Finding the pressure that gives KLiTe2 (P6_3/mmc) the wanted maximum zone-centre phonon frequency without LO shift

At which pressure does the maximum zone-centre phonon frequency without LO shift of KLiTe2 (P6_3/mmc) reach 237.8 cm⁻¹, within 10.0 cm⁻¹? To answer this, we ran PBEsol calculations in VASP. The available runs cover 0, 1.5, 3 and 6 GPa, and nothing in between or beyond.

The first run, at 0 GPa, gives 195.1 cm⁻¹. At the end of the range, the first run gave a value that is too low. That leaves settings on one side only. Next is 3 GPa, which gives 218.8 cm⁻¹. Drawing a straight line through the last two results puts the target near 5.4 GPa. The nearest setting we can use is 6 GPa, with a result of 271.5 cm⁻¹. Neither 3 GPa nor 6 GPa gives a result within the tolerance, although the target of 237.8 cm⁻¹ lies between them and no setting sits in between. The best available is 3 GPa, which gives 218.8 cm⁻¹. Drawing a straight line between the two results, the target would be reached at roughly 4.1 GPa.